# NiCu7 (Fm-3m): setting the volume per atom through the choice of biaxial strain in the (001) plane

Which biaxial strain in the (001) plane brings the volume per atom of NiCu7 (Fm-3m) to 11.32 Å³, within 0.01 Å³? Calculations with PBEsol in VASP 6.6.1 can answer this. Runs are possible at -1, 0, +1 and +2 % and at no other settings.

At 0 %, the calculation gives 11.19 Å³.

At this point the result is too low. It is known that stretching a crystal usually gives it more volume, so the search moves to +2 %. This gives 11.31 Å³. The result is within the tolerance, which ends the search after two runs.